## Reaching a target volume per atom in GaInAsN (R3m) by varying the biaxial strain in the (11-20) plane

To find the biaxial strain in the (11-20) plane at which GaInAsN (R3m) has a volume per atom of 18.49 Å³, within 0.02 Å³, a series of PBEsol calculations was run in VASP 6.6.1. Only the settings -2, -1, 0, +1 and +2 % were available for the runs.

A first calculation at 0 % returns 18.67 Å³. At this point the result is too high. It is known that stretching a crystal usually gives it more volume. This points the search toward −2 %, where the value is 18.49 Å³. This meets the target of 18.49 Å³ within the tolerance, so the search stops after two runs.